### Finding the strain along [1-100] under uniaxial stress that gives GaAs (wurtzite) a chosen mean nearest-neighbour distance

Calculations with SevenNet-0 in SevenNet are used to find the strain along [1-100] under uniaxial stress at which the mean nearest-neighbour distance of GaAs (wurtzite) comes to 2.4789 Å, within 0.0010 Å. Calculations can be run only at the settings -2.4, -1.6, -0.8 and 0 %, so the answer has to be taken from among these values.

The search starts at 0 %, with a result of 2.4908 Å. Here the value is too high, and stretching a crystal usually moves its atoms apart. This points to -1.6 % as the next setting, which yields 2.4761 Å. Between -1.6 % and 0 % the value passes the target, so -0.8 % is tried next and gives 2.4832 Å. Neither of the adjacent settings -1.6 % and -0.8 % gives a result within the tolerance, although the target of 2.4789 Å lies between them. The nearer one is -1.6 %, with 2.4761 Å. If the result varied linearly between them, the target would be reached at about -1.28 %.